# Which strain along [001] under uniaxial stress gives BaNi2As2 (I4/mmm) the density we want?

Using PBE in SIESTA, I look for the strain along [001] under uniaxial stress at which the density of BaNi2As2 (I4/mmm) equals 6.73 g/cm³, within 0.01 g/cm³. You can choose among -2, -1, 0, +1 and +2 %, since these are the settings at which runs can be done.

My first run, at 0 %, gives 6.68 g/cm³.

With the value too low, I look at what we know: stretching a crystal usually lowers its density. This points me to -2 %, and that run gives 6.73 g/cm³. The result lies within the tolerance, so I am done after two runs.